Among 13 crystals that contain lithium, we look for one with a Fermi velocity of 5.574 ×10⁵ m/s, to within 0.300 ×10⁵ m/s. Each candidate is calculated in turn with WC, using Elk. The geometry of each crystal comes from an earlier relaxation with PBEsol.

The mean atomic mass is already known for each candidate, as listed below.

```
candidate  structure  mean atomic mass (u)
Li2PdSb        F-43m                 60.52
LiRh2Sn      Heusler                 82.87
LiPd2Sn      Heusler                 84.62
Li2TiAl      Heusler                 22.18
Li3Ga          Fm-3m                 22.64
LiNiSO           R3m                 28.42
LiAlAgAu       F-43m                 84.69
Li3Cd          Fm-3m                 33.31
LiAl           Fd-3m                 16.96
LiAlAuPb       F-43m                109.52
LiZn           Fd-3m                 36.16
LiAg2Sn      Heusler                 85.35
Li3Ge          Fm-3m                 23.36
```

We are guided by earlier results for crystals that contain lithium, in which those with a higher mean atomic mass mostly show a higher Fermi velocity.

Our first choice is Li3Cd. The result is 7.712 ×10⁵ m/s.

Too high. The next candidate, LiAl, has a lower mean atomic mass of 16.96 u and gives 5.494 ×10⁵ m/s.

With this crystal the target of 5.574 ×10⁵ m/s is met, and the search ends after two runs.